### Tuning the in-plane stress of W3MoSe4S4 (Pmm2) by biaxial strain in the (010) plane

For W3MoSe4S4 (Pmm2), which biaxial strain in the (010) plane gives an in-plane stress of -2.624 GPa, within 0.500 GPa? Each run is a PET-OMat-S+D3(BJ) calculation in UPET. Runs can be made only at -2, -1, +1 and +2 %. Settings in between cannot be run.

The search begins at -2 %, with a result of -5.179 GPa.

Because more stretching needs more tensile stress and the current value is too low, the next setting to try is +1 %. This yields 2.397 GPa.

By a linear estimate the target lies near -1.0 %. The nearest setting available is -1 %. Result: -2.488 GPa.

That meets the tolerance, and the search stops after three runs.